For BaSrTi2O6 (Cm), the strain along [100] under uniaxial stress is varied until the calculated volume per atom equals 12.511 Å³ within 0.005 Å³. All runs use PET-MAD-S 1.6 in UPET 0.3.1. Calculations are available only at the following settings: -1, -0.5, 0, +0.5 and +1 %.

The search begins at 0 %, which gives 12.476 Å³. With the result too low, the next setting is chosen on the side indicated by physics: stretching a crystal usually gives it more volume. The run at +1 % returns 12.524 Å³. A straight line through the last two runs reaches the target at about +0.73 %. The nearest available setting is +0.5 %, which gives 12.501 Å³. The search ends without a setting that satisfies the tolerance. Between the adjacent settings +0.5 % and +1 % the result crosses 12.511 Å³, but neither value is close enough. Of the two, +0.5 % comes closest with 12.501 Å³. Interpolating linearly, the target would be reached at about +0.72 %.

For reference, the complete set of runs is tabulated below in the sequence in which they were carried out.

\begin{tabular}{lr}
\hline
strain (\%) & volume per atom (Å³) \\
\hline
0 & 12.476 \\
1 & 12.524 \\
0.5 & 12.501 \\
\hline
\end{tabular}